Searching crystals of space group R3 that contain hydrogen for a target band gap

The task is to find which of 9 crystals of space group R3 that contain hydrogen has a band gap of 0.34 eV, within 0.08 eV. The band gap is calculated for one candidate at a time, with PBEsol in VASP 6.6.1.

Earlier calculations give the volume per atom of each candidate. The table lists them.

| candidate | volume per atom (Å³) |
|---|---|
| LiV2HO6 | 9.34 |
| TaNbH2O6 | 8.91 |
| V2AgHO6 | 10.41 |
| Ca3Ga3GeSn2H3 | 18.72 |
| NaV2HO6 | 10.76 |
| TiWH2O6 | 8.45 |
| NaNb2HO6 | 11.83 |
| Ca3Ga3Ge2SnH3 | 17.86 |
| BaSr2Al3Si3H3 | 19.07 |

Earlier results cover crystals of space group R3 that contain hydrogen. In them, a smaller band gap usually accompanies a larger volume per atom. That trend guides which candidate comes next. First candidate: TiWH2O6. The calculation gives 1.86 eV. Too high. The next pick is Ca3Ga3Ge2SnH3, whose volume per atom is larger, at 17.86 Å³. The result is 0.35 eV. This is the crystal sought. The search is complete.